### Finding the biaxial strain in the (0001) plane that gives NaAlO2 (R-3m) the wanted minimum direct gap

This memo describes a search for the biaxial strain in the (0001) plane at which NaAlO2 (R-3m) has a minimum direct gap of 5.17 eV, within 0.02 eV. Each run is a calculation with PBE+D3 in SIESTA 5.4.2. Runs are possible at -2.4, -1.2, 0, +1.2 and +2.4 % and at no other setting.

A first run at 0 % gives 5.00 eV. That is below the target, but one point does not tell which way to go. A run at +1.2 % gives 4.86 eV. The straight line through the last two points crosses the target at about -1.5 %. Running at -1.2 %, the closest available setting, gives 5.13 eV. That step was in the right direction but too short. We go further, to -2.4 %, which gives 5.25 eV. Since -2.4 % and -1.2 % are adjacent settings and their results enclose 5.17 eV without meeting the tolerance, no setting satisfies the search. The nearest result, 5.13 eV, belongs to -1.2 %. Linear interpolation between the two results suggests about -1.6 % for 5.17 eV.